Search among crystals of three elements for a given bulk modulus

This search looks for a bulk modulus of 172 GPa, within 5 GPa, among 11 crystals of three elements. Each candidate is calculated in turn, using MACE-MPA-0+D3(BJ) in MACE 0.3.16.

The table lists the mean nearest-neighbour distance of each candidate from earlier calculations.

| candidate | structure | mean nearest-neighbour distance (Å) |
|---|---|---|
| Y4As2S3 | P-6m2 | 2.733 |
| Ce2SnO6 | P-3m1 | 2.260 |
| SrZrO3 | P4/mbm | 2.211 |
| ZrTeO4 | Cmmm | 2.137 |
| SrCa2Te3 | P-3m1 | 3.181 |
| Al3BiAs2 | Imm2 | 2.499 |
| Zr3HfO8 | Cm | 2.015 |
| YAl3O6 | R3 | 1.909 |
| Ge2SnN4 | P2_1/m | 1.867 |
| Al3InO6 | Pc | 1.903 |
| HfTeO4 | Cmmm | 2.110 |

For crystals of three elements, earlier results link the two properties. Those with a larger mean nearest-neighbour distance mostly have a lower bulk modulus. The next candidate is chosen on this basis.

First we calculate Al3InO6. The bulk modulus is 219 GPa. Too high. We pick a candidate with a larger mean nearest-neighbour distance, SrZrO3 (2.211 Å). The result is 150 GPa. Linear estimate: a mean nearest-neighbour distance of about 2.113 Å. Nearest remaining candidate: HfTeO4 (2.110 Å). Result: 184 GPa. A linear estimate from the last two results gives a mean nearest-neighbour distance of about 2.146 Å. The closest remaining candidate is ZrTeO4, at 2.137 Å. The result is 173 GPa. This crystal is the match. The search took four runs.